For TiZn (CsCl type), I want the biaxial strain in the (001) plane that puts the density at 6.34 g/cm³, within 0.01 g/cm³. The runs use PBEsol in VASP 6.6.1. I could only run the calculations at -1.6, -0.8, 0, +0.8 and +1.6 %.

The first run, at +0.8 %, gives 6.28 g/cm³. The value so far is too low. Since stretching a crystal usually lowers its density, I moved to -0.8 %, which gave 6.35 g/cm³. That is close enough to the target of 6.34 g/cm³, and the search ends here.